The target is a mean nearest-neighbour distance of 2.8620 Å for GeSn (I-4m2), with a tolerance of 0.0010 Å. We vary the strain along [110] under uniaxial stress and compute each setting with r2SCAN in VASP. Runs are possible only at -1, 0, +1 and +2 %, and the search therefore stays within this set.

The first run, at 0 %, gives 2.8517 Å. So far the value is too low. We know that stretching a crystal usually moves its atoms apart. The next run therefore uses +2 % and returns 2.8714 Å.

Drawing a straight line through the last two results, we expect the target at about +1.0 %. The run at +1 %, the nearest setting, yields 2.8614 Å. This is close enough to the target of 2.8620 Å, and the protocol ends after three runs.

We collect every run from the steps above in the following table, in the order of execution.

| strain (%) | mean nearest-neighbour distance (Å) |
|---|---|
| 0 | 2.8517 |
| 2 | 2.8714 |
| 1 | 2.8614 |